For MgZnO2 (R-3m), the strain normal to the plane depends on the biaxial strain in the (0001) plane. This search finds the biaxial strain in the (0001) plane that gives a strain normal to the plane of -1.1 %, within 0.1 %. The calculations are done with PBE in VASP 6.6.1. The available settings are limited to -2, -1, +1 and +2 %.

The search starts at -1 %. The result is 0.6 %. The current value is too high. It is known that a crystal that is stretched in a plane usually gets thinner across it. The search therefore moves to +1 %, which gives -0.6 %. A linear estimate from the last two runs puts the target near +1.8 %. The closest setting that can be used is +2 %. It gives -1.1 %. This value lies within the tolerance. The search is complete after three runs.

The following table summarizes every run. Rows follow the order in which the runs were made.

| strain (%) | normal strain (%) |
|---|---|
| -1 | 0.6 |
| 1 | -0.6 |
| 2 | -1.1 |